The aim is an effective hole mass of 1.6 mₑ for InAuS3 (C2/c), within 0.1 mₑ, by changing the biaxial strain in the (100) plane. Each setting was calculated with PBE, using the unnamed plane-wave code. Since the calculations can only be done at -1.2, 0, +1.2 and +2.4 %, the question really comes down to which of these settings gets closest.

I started at 0 %, which gives 1.9 mₑ. That is too high, and one run alone does not tell which way to go, so the second run is at -1.2 %. It gives 2.3 mₑ. From the last two runs, a linear estimate gives about +0.9 %. Taking the nearest available setting, +1.2 %, the result is 1.6 mₑ. This is close enough to the target of 1.6 mₑ, and the search ends after three runs.